PBE0@PBE calculations in GPAW 26.7.0 locate the thickness of a film with (11-20) faces that gives MgZnSeS (P3m1) a band gap of 4.15 eV, within 0.02 eV. A prior PBE relaxation fixes the structures used here. We can run calculations only at 6, 8.1, 10.1 and 12.1 Å.

Starting at 8.1 Å, the result is 4.30 eV. With the value too high and only one run done, we test 12.1 Å to find the direction. It returns 4.05 eV. The runs at 8.1 Å and 12.1 Å enclose the target. A run at 10.1 Å, between the two, yields 4.15 eV. This lies within the tolerance around the target of 4.15 eV, so the search stops after three runs.